Using VASP 6.6.1 with LDA, I determine at which share of W replaced by Mo the formation energy of W2SeS3 (single layer) is -0.962 eV/atom, to within 0.004 eV/atom. My calculations are restricted to the settings 0, 25, 50, 75 and 100 %, so I cannot evaluate any value in between.

At 0 %, the first calculation yields -0.882 eV/atom.

I began at the extreme setting of the range. That result was above the target, which leaves only the settings on one side. With 50 % I get -0.924 eV/atom.

Drawing a straight line through the last two runs puts the target at roughly 95 %. I take 100 %, the nearest available, and get -0.963 eV/atom.

The result lies within the tolerance. I end the search after three runs.